Which biaxial strain in the (001) plane gives Hf2Sn2SeS7 (Cm) the wanted in-plane stress

At what biaxial strain in the (001) plane does the in-plane stress of Hf2Sn2SeS7 (Cm) reach 1.398 GPa, within 0.200 GPa? Calculations with SevenNet-0 in SevenNet answer the question. Runs were possible at a fixed set of values, namely -2, -1, +1 and +2 %.

At +1 %, the first calculation yields 0.711 GPa. The result is too low. Basic physics says that more stretching needs more tensile stress. This makes +2 % the sensible next setting. It returns 1.373 GPa. That counts as a match for 1.398 GPa. The search stops after two runs.